**Search over pressure for a target lattice parameter a of AlB3AsN3 (P3m1)**

I wanted to find the pressure at which AlB3AsN3 (P3m1) had a lattice parameter a of 2.6561 Å, to within 0.0009 Å, and ran r2SCAN+D3(BJ) calculations in VASP to find it. Only the settings 0, 1, 2 and 4 GPa were available for runs, so I could not check anything in between.

I started at 4 GPa, which gave 2.6484 Å. Since pressure usually shortens the lattice parameters and the current value was too low, the next run went to 2 GPa. That run gave 2.6566 Å. That matched the target of 2.6561 Å within the tolerance, so I stopped.